This section describes a search for the biaxial strain in the (100) plane at which the calculated volume per atom of SrTaNb2O6 (Amm2) equals 12.16 Å³ within 0.03 Å³. All runs used PET-MAD-S 1.6 as implemented in UPET 0.3.1. Runs are available at -3, -2, -1 and 0 % and at no other settings.

The first run, at 0 %, gives 12.71 Å³. The value obtained so far is too high. Since stretching a crystal usually gives it more volume, the next run was made at −2 %, which gives 12.35 Å³. From the last two runs, a linear estimate puts the target at approximately −3.1 %. At −3 %, the closest available setting, the value is 12.17 Å³. The target of 12.16 Å³ is met at −3 %, where the value is 12.17 Å³. This required three runs in total.